We determine the pressure for which the density of GaInP2 (R3m) comes to 4.303 g/cm³, within 0.004 g/cm³, by a sequence of calculations with GFN1-xTB in tblite 0.8.0. At settings other than 0, 0.5, 1 and 1.5 GPa, no runs could be done.

The first run, at 0 GPa, gives 4.243 g/cm³. It is known that pressure raises the density. With the current value too low, the search therefore moves to 0.5 GPa, where the result is 4.273 g/cm³.

A straight line through the last two runs reaches the target at about 1.00 GPa. The nearest available setting is 1 GPa, which gives 4.301 g/cm³. This lies within the tolerance, and the search ends after three runs.

The runs are summarized below in the order in which they were performed.

\begin{tabular}{lr}
\hline
pressure (GPa) & density (g/cm³) \\
\hline
0 & 4.243 \\
0.5 & 4.273 \\
1 & 4.301 \\
\hline
\end{tabular}